At which share of Hf replaced by Ti does the band gap of ZrHf3O8 (I-42m) reach 4.00 eV, within 0.20 eV? We answer this with revTPSS calculations in VASP. Before the calculations, the structures were relaxed using r2SCAN. Runs can be performed at 0, 33.3, 66.7 and 100 %, but not at any intermediate setting.

Starting at 0 %, we obtain 4.56 eV. The first run used an end setting of the range and gave a value that is too high, so only settings on one side remain. We therefore continue with 66.7 %, which gives 3.36 eV. Drawing a straight line through the latest two points puts the target near 31 %. At 33.3 %, the closest setting, the result is 3.61 eV. Between the neighbouring settings 0 % and 33.3 % the result passes through 4.00 eV, yet neither run falls within the tolerance. Of the two, 33.3 % is closer, giving 3.61 eV. Interpolating linearly, we expect the target at roughly 20 %.